At which pressure the minimum direct gap of MgVAsO6 (Cm) comes to 3.950 eV, within 0.010 eV, is settled here by calculations with GLLB-SC in GPAW 26.7.0. Relaxed structures were taken from a prior step with r2SCAN. Within this work, runs are possible at 0, 1.5, 3 and 4.5 GPa and at no other settings.

With 3 GPa as the first setting, the result is 3.903 eV. One run does not reveal in which direction a higher value lies, so a second run is made at 4.5 GPa. The result is 3.639 eV.

The direction of the last step was wrong, and 0 GPa, on the opposite side, is tried next. The result is 3.992 eV. Since the results at 0 GPa and 3 GPa bracket the target, 1.5 GPa is tried next and gives 3.919 eV. No setting reaches the target. The neighbouring settings 0 GPa and 1.5 GPa give results on either side of 3.950 eV, but neither lies within the tolerance. The closer of the two is 1.5 GPa, with 3.919 eV. A straight line between the two results reaches the target at about 0.9 GPa.